10 crystals of space group P3m1 are candidates. Target minimum direct gap: 1.485 eV, within 0.070 eV. Each is calculated in turn with PBE in PySCF. The input structures are PBEsol relaxed structures. The candidates, with mean atomic mass as already known:

```json
[
  {"candidate": "AgSbSe2", "mean atomic mass (u)": 97},
  {"candidate": "ScBN2", "mean atomic mass (u)": 21},
  {"candidate": "Y2GaN3", "mean atomic mass (u)": 48},
  {"candidate": "LaScO3", "mean atomic mass (u)": 46},
  {"candidate": "GaInN2", "mean atomic mass (u)": 53},
  {"candidate": "AlGa5P6", "mean atomic mass (u)": 47},
  {"candidate": "Al2GaP3", "mean atomic mass (u)": 36},
  {"candidate": "YScAlN3", "mean atomic mass (u)": 34},
  {"candidate": "Al2GaAs3", "mean atomic mass (u)": 58},
  {"candidate": "AlGa3In2P6", "mean atomic mass (u)": 54}
]
```

Earlier results for crystals of space group P3m1 show that those with a higher mean atomic mass mostly have a smaller minimum direct gap. This guides the choice.

The first candidate, AlGa3In2P6, gives 0.727 eV. The value lies below the target, and a candidate with a lower mean atomic mass is taken: Al2GaP3 (36 u), which gives 2.118 eV. The last two results, joined by a straight line, reach the target at a mean atomic mass of approximately 44 u. The next candidate is therefore LaScO3 (46 u), giving 3.784 eV. With LaScO3 the result moved away from the target. So mean atomic mass is not all that counts, and the search continues. To bring the result down, Y2GaN3 was tried, having a higher mean atomic mass of 48 u. It gives 1.036 eV. That is too low, so the next candidate has a lower mean atomic mass: AlGa5P6, with 47 u. It gives 1.454 eV. This crystal lies within tolerance of the target, and the search is complete.